## Matching a required Young's modulus within crystals of three elements

Among 12 crystals of three elements, one with a Young's modulus of 73 GPa (tolerance 10 GPa) is sought. The Young's modulus is calculated candidate by candidate using PET-OMAD-S in UPET 0.3.1.

Each candidate's volume per atom is already known from earlier work and is given in the table below.

| candidate | structure | volume per atom (Å³) |
|---|---|---|
| Hf3Nb2N5 | C2/m | 11.07 |
| Hf2Ta5N7 | C2/m | 10.70 |
| WMoSe6 | P4/mmm | 29.09 |
| Sn4Se3S5 | R3m | 24.12 |
| Rb3I2Br | P4/mmm | 38.72 |
| Cd3AsP | Pmm2 | 24.14 |
| Hf5Nb2N7 | C2/m | 11.16 |
| Al5AuW2 | P4/mmm | 15.26 |
| Zn3HgTe4 | P3m1 | 29.61 |
| CaCu2Pt3 | Cmmm | 16.35 |
| PtSn3S8 | R-3m | 22.41 |
| TaNbMo2 | Cmmm | 16.33 |

Among crystals of three elements, a larger volume per atom has mostly gone with a lower Young's modulus in earlier results. The search uses this to pick the next candidate.

Al5AuW2 is tried first and gives 197 GPa. Too high, so Sn4Se3S5 is chosen next for its larger volume per atom of 24.12 Å³. Its result is 63 GPa. With this result the crystal sought has been found, and the search ends.